Target density for Fe9Co7 (Pm-3m): search over strain along [110] under uniaxial stress

This search targets a density of 8.35 g/cm³, within 0.01 g/cm³, for Fe9Co7 (Pm-3m), varying the strain along [110] under uniaxial stress. All runs use PBE in VASP. Runs can be performed at -2.4, -1.6, -0.8 and 0 %, and at no other setting.

A first calculation at -0.8 % gives 8.29 g/cm³. It is known that stretching a crystal usually lowers its density. As the value was too low, the search moved to -1.6 %, and the result was 8.31 g/cm³. The last change moved toward the target but fell short, so the next run is at -2.4 %, further in the same direction. It gives 8.34 g/cm³. This lies within the tolerance of the target value, and the search ends here.